**Screening crystals of space group P2/m by Debye temperature**

Target: a Debye temperature of 458 K, within 10 K. The candidates are 11 crystals of space group P2/m. We run PET-OMat-S calculations in UPET 0.3.1, one crystal after another.

The table below shows the volume per atom for each candidate. These values come from earlier calculations.

```json
[
  {"candidate": "HfTi2TaN4", "volume per atom (Å³)": 10.45},
  {"candidate": "BaCaMg4Bi4", "volume per atom (Å³)": 33.07},
  {"candidate": "HfNb2N3", "volume per atom (Å³)": 11.27},
  {"candidate": "HfTi2VN4", "volume per atom (Å³)": 10.01},
  {"candidate": "FeNiPt2", "volume per atom (Å³)": 13.78},
  {"candidate": "FeNiPd2", "volume per atom (Å³)": 12.99},
  {"candidate": "HfTi2NbN4", "volume per atom (Å³)": 10.50},
  {"candidate": "Al8Cd2NiPt", "volume per atom (Å³)": 18.65},
  {"candidate": "CoNi2Pt3", "volume per atom (Å³)": 13.36},
  {"candidate": "Cu2AgIr", "volume per atom (Å³)": 14.09},
  {"candidate": "ZrHf2C2N", "volume per atom (Å³)": 12.43}
]
```

Earlier results for crystals of space group P2/m show a trend. Those with a larger volume per atom mostly have a lower Debye temperature. We use this to guide the choice.

We start with HfTi2NbN4. The result is 611 K.

Too high. We move to a larger volume per atom and try Al8Cd2NiPt (18.65 Å³). The result is 296 K.

A straight line through the last two points hits the target near a volume per atom of 14.46 Å³. The best remaining match is Cu2AgIr, at 14.09 Å³. Its result is 285 K.

With Cu2AgIr, the value moved away from the target. This shows that the volume per atom is only a rough guide. Since the value is too low, we look for a smaller volume per atom. HfNb2N3 has 11.27 Å³. It gives 463 K.

This crystal meets the target of 458 K within the tolerance. We stop here, after four runs.